Finding the biaxial strain in the (0001) plane at which YAlN2 (P3m1) has the density we want

Here is the question. At which biaxial strain in the (0001) plane does the density of YAlN2 (P3m1) reach 4.14 g/cm³, within 0.01 g/cm³? We answer it with PBEsol calculations in Quantum ESPRESSO. The catch is that runs exist for -3, -1.5, 0, +1.5 and +3 % and for nothing in between.

First try: 0 %. That gives 4.24 g/cm³.

Right now we are too high. From physics, stretching a crystal usually lowers its density. So the next run should use +3 %. That run gives 4.14 g/cm³. This meets the target 4.14 g/cm³ within the tolerance. No more runs are needed.